Target: a median optical transition energy of 7.813 eV (within 0.010 eV) for SrBi2O6 (P-31m). The strain along [11-20] under uniaxial stress is varied and each setting is calculated with mBJ in VASP. Before these calculations, all structures had been relaxed with r2SCAN. The entries for this crystal cover 0, +1, +2 and +3 % and no other settings.

At 0 %, the starting point, the result is 7.963 eV. A value above the target at the end of the range leaves only one direction open. The run with +2 % comes next and gives 7.843 eV. The last step went the right way but not far enough, so +3 % is next. It gives 7.770 eV. No available setting meets the target. The neighbouring settings +2 % and +3 % bracket 7.813 eV, yet both results fall outside the tolerance. Setting +2 % comes closest with 7.843 eV, and linear interpolation places the target near +2.4 %.